Choice of strain along [010] under uniaxial stress for a target density of Hf2Ta3C5 (C2/m)

Runs with PBE in GPAW 26.7.0 determine at which strain along [010] under uniaxial stress the density of Hf2Ta3C5 (C2/m) comes to 13.90 g/cm³, within 0.01 g/cm³. Only the settings -3, -2, -1 and 0 % are accessible to the calculations.

A first run at 0 % gives 13.61 g/cm³. The value so far is too low. Since stretching a crystal usually lowers its density, the next setting is -2 %, which gives 13.80 g/cm³. A linear estimate from the last two runs gives about -3.1 %. The closest setting available is -3 %, which yields 13.90 g/cm³. This satisfies the target within tolerance, and the search ends.